A series of PET-OMAD-S calculations with UPET 0.3.1 was used to identify the biaxial strain in the (110) plane at which the volume per atom of BaSrHf2O6 (I-42m) comes to 13.766 Å³, within 0.040 Å³. Calculations are available only at the following settings: -2, -1, 0, +1 and +2 %.

The first run, at +1 %, gives 14.085 Å³. It is known that stretching a crystal usually gives it more volume. As the value so far was too high, the search moved to 0 %, where the result was 13.882 Å³. A straight line through the last two runs reaches the target at about -0.6 %. The nearest available setting, -1 %, gives 13.680 Å³. The search ends without a setting that meets the tolerance. The target of 13.766 Å³ falls between the results obtained at -1 % and 0 %, which are adjacent among the available settings. The nearest value, 13.680 Å³, belongs to -1 %. A straight line between the two results would reach the target at about -0.6 %.